What biaxial strain in the (0001) plane gives ZnCdO2 (P3m1) a minimum direct gap of 0.86 eV, within 0.01 eV? HSE06 calculations in VASP provide the answer. The crystal structures come from an earlier relaxation with r2SCAN. The choice is limited to -1.5, -1, -0.5 and 0 %, since runs are possible only there.

At -1 %, the first run gives 0.89 eV.

The value is too high. With one run the direction is unknown, so a second is made at -0.5 %, giving 0.94 eV.

A straight line through the last two runs reaches the target at about -1.30 %. The nearest available setting, -1.5 %, gives 0.84 eV.

No setting meets the target of 0.86 eV. It lies between the results for -1.5 % and -1 %, and the closer of these is -1.5 % with 0.84 eV. Linear interpolation places the target near -1.30 %.